The biaxial strain in the (0001) plane that gives HfCr2WN4 (P3m1) a chosen mean nearest-neighbour distance

The task is to find the biaxial strain in the (0001) plane that brings the mean nearest-neighbour distance of HfCr2WN4 (P3m1) to 2.0719 Å, within 0.0020 Å. Each run uses SevenNet-l3i5 in SevenNet 0.13.0. Runs are possible at -3, -2, -1 and 0 % only.

The search begins at 0 %, which yields 2.1045 Å. The current value is too high. It is known that stretching a crystal usually moves its atoms apart. This points the search to -1 %, and the run there gives 2.0928 Å.

A straight line through the last two runs reaches the target at about -2.8 %. The nearest available setting is -3 %, and it gives 2.0732 Å. This meets the target of 2.0719 Å within the tolerance, so no further run follows.